### Biaxial strain in the (001) plane needed for a chosen volume per atom in SiGeSn2O8 (Pmmm)

We look for the biaxial strain in the (001) plane at which SiGeSn2O8 (Pmmm) has a volume per atom of 10.83 Å³. A deviation of up to 0.03 Å³ is accepted. Each run is a PET-OMAD-S calculation with UPET. The list of possible settings is fixed: -1, 0, +1 and +2 %. Runs at other settings are not possible.

We start at 0 %. The result is 10.49 Å³. The last result is too low. The relevant physics is that stretching a crystal usually gives it more volume. +2 % lies on the side this suggests. Its result is 10.83 Å³. This value is close enough to the target of 10.83 Å³. The search took two runs.